Which of 10 crystals of space group C2/m attains a formation energy of -1.687 eV/atom, within a tolerance of 0.070 eV/atom? Candidates are calculated in turn, at the MACE-MPA-0 level in MACE.

From earlier work, the mean nearest-neighbour distance is available for each of the candidates, and is collected in the following table.

```
candidate   mean nearest-neighbour distance (Å)
SrCaCd4Sb4                                 2.99
GdGa3O6                                    1.92
Hf6CN5                                     2.25
Li2ScAsS4                                  2.60
Li2ScSbS4                                  2.64
Ti5NbN6                                    2.10
CoNiRu                                     2.49
Zn4Cu                                      2.62
LaCoP3                                     2.28
Li2ScBiS4                                  2.64
```

Earlier results for crystals of space group C2/m show that those with a larger mean nearest-neighbour distance mostly have a higher formation energy, and this guides the choice of candidate. First in line is LaCoP3, with a calculated formation energy of -0.523 eV/atom. This is too high, so a crystal with a smaller mean nearest-neighbour distance is taken next: GdGa3O6, whose mean nearest-neighbour distance is 1.92 Å. It gives -2.354 eV/atom. A straight line through the last two results puts the target at a mean nearest-neighbour distance of about 2.05 Å. Of the remaining candidates, Ti5NbN6 comes nearest (2.10 Å), and it gives -1.648 eV/atom. As the value lies within the tolerance of the target, this crystal is the one sought, found after three runs.